Finding a target maximum zone-centre phonon frequency without LO shift among crystals of space group C2/m

I looked among 11 crystals of space group C2/m for a maximum zone-centre phonon frequency without LO shift of 719 cm⁻¹, within 20 cm⁻¹. The maximum zone-centre phonon frequency without LO shift was calculated for one candidate after another, with PBEsol in the unnamed plane-wave code.

The following table shows, for every candidate, the mean nearest-neighbour distance known from earlier calculations.

| candidate | mean nearest-neighbour distance (Å) |
|---|---|
| Ta6C5 | 2.145 |
| InCu7O4 | 1.877 |
| Ba2Sn3O8 | 2.146 |
| CdSbS2Br | 2.586 |
| Al2PtRh | 2.579 |
| GaInCu2O4 | 1.890 |
| Y2ScCu3O6 | 1.907 |
| CrWSi4 | 2.524 |
| Sc6BN7 | 2.111 |
| WMo2N3 | 2.155 |
| Ca2Nb2O7 | 1.934 |

I relied on a trend seen in earlier results for crystals of space group C2/m: where the mean nearest-neighbour distance is larger, the maximum zone-centre phonon frequency without LO shift mostly falls.

A first run for WMo2N3 gives 632 cm⁻¹.

The result lies below the target, so the next candidate was Ca2Nb2O7, with a smaller mean nearest-neighbour distance of 1.934 Å. Its result is 865 cm⁻¹.

The linear estimate from the last two results is a mean nearest-neighbour distance of about 2.072 Å. Among the remaining crystals, Sc6BN7 with 2.111 Å is nearest, and its result is 708 cm⁻¹.

So this is the crystal that the search was meant to find, reached after three runs.